# Screening crystals that contain tantalum by band gap

In this exercise, the band gap of 12 crystals that contain tantalum is calculated one at a time with HSE06 in VASP 6.6.1 until one comes within 0.20 eV of 0.80 eV. Structures were not relaxed with the method used here but earlier, with PBE. The following table gives the mean atomic mass, which is known in advance for all candidates:

| candidate | structure | mean atomic mass (u) |
|---|---|---|
| Ba3Ta2CdO9 | P-3m1 | 68.7 |
| TaNbAu2S6 | Pmc2_1 | 86.0 |
| TaAs | zinc blende | 127.9 |
| TaNbSb2 | Imm2 | 129.3 |
| Ta2NbVO10 | Amm2 | 47.6 |
| LuScTa2O8 | Imm2 | 59.2 |
| Li5TaO5 | C2/m | 26.9 |
| Ba2TaBiO6 | Fm-3m | 76.1 |
| TaTeS | F-43m | 113.5 |
| LiTaO3 | R-3 | 47.2 |
| TaNbN2 | Amm2 | 75.5 |
| TaNb3As2P2 | Cm | 83.9 |

In earlier results for crystals that contain tantalum, crystals with a higher mean atomic mass mostly show a smaller band gap. That is the rule used here to select candidates.

The search begins with Ba3Ta2CdO9, whose band gap is 4.93 eV. The result is too high, so the search moves to a higher mean atomic mass. For TaAs, with 127.9 u, the value is 0.00 eV. The last two results, joined by a straight line, point to a mean atomic mass of about 118.3 u. Of those left, TaTeS with 113.5 u is nearest. It yields 0.00 eV. Since the result is too low, we pick a crystal with a lower mean atomic mass, namely TaNbAu2S6 (86.0 u), and get 0.91 eV. That is within the tolerance, so this crystal is the answer, found after four runs.